Using GPAW with PBEsol, we change the share of Na replaced by K for NaH (rock salt) until its transverse speed of sound lies within 0.050 km/s of 3.780 km/s. Only 0, 25, 50, 75 and 100 % are available as settings for the runs.

A first calculation at 100 % yields 2.728 km/s. Since the first run, at an extreme setting, came out too low, the search can only move in one direction. 50 % is next and yields 3.103 km/s. The change helped but was not enough. At 25 %, further along, the result is 3.371 km/s. The value moved toward the target without reaching it. Going further, to 0 %, gives 3.767 km/s. The result is close enough to 3.780 km/s, and the search ends here.